The density of states near the Fermi level of TiWSiC (R3m) was calculated with GPAW 26.7.0 at the r2SCAN level for several values of the biaxial strain in the (0001) plane, until a value of 0.74 states/eV per atom was reached within 0.01 states/eV per atom. No runs are possible at settings other than -2.4, -1.2, 0, +1.2 and +2.4 %.

The search was started at 0 %, where 0.70 states/eV per atom was found. A second run at -2.4 % was made to determine the direction, since the first value was too low. It yielded 0.77 states/eV per atom.

From a straight line through the two most recent points, the target is expected at about -1.4 %. The run at -1.2 %, the nearest available setting, yielded 0.74 states/eV per atom. This result agrees with the target within the tolerance, so that no further runs were required.